The task is to find, among 8 films that contain oxygen, a crystal whose electron affinity is 2.39 eV within 0.09 eV. Each candidate is computed in turn with PBE0 in the unnamed plane-wave code. These values were computed on structures relaxed beforehand with r2SCAN.

Earlier calculations give the following values of band gap for the candidates.

| candidate | crystal structure | film | band gap (eV) |
|---|---|---|---|
| SrBiClO2(100) | Cmcm | 11.4 Å | 3.58 |
| NbAlO4(010) | Pbcn | 16.9 Å | 4.94 |
| Sr2GaSbO6(100) | I4/m | 11.0 Å | 3.32 |
| Zn2SiO4(010) | Pbam | 14.0 Å | 4.57 |
| CdSnO3(11-20) | R-3 | 8.2 Å | 3.38 |
| YPO4(110) | I4_1/amd | 7.3 Å | 7.03 |
| ZrSO(101) | P4/nmm | 9.3 Å | 2.97 |
| KSbO3(10-11) | R-3 | 18.2 Å | 5.04 |

Among films that contain oxygen, earlier results show that the electron affinity is mostly smaller where the band gap is larger. This rule guides the search. For ZrSO(101), the first candidate, the result is 3.43 eV. Too high, then. Next is Zn2SiO4(010), whose band gap of 4.57 eV is larger, and it yields 2.40 eV. With this crystal the search ends after two runs.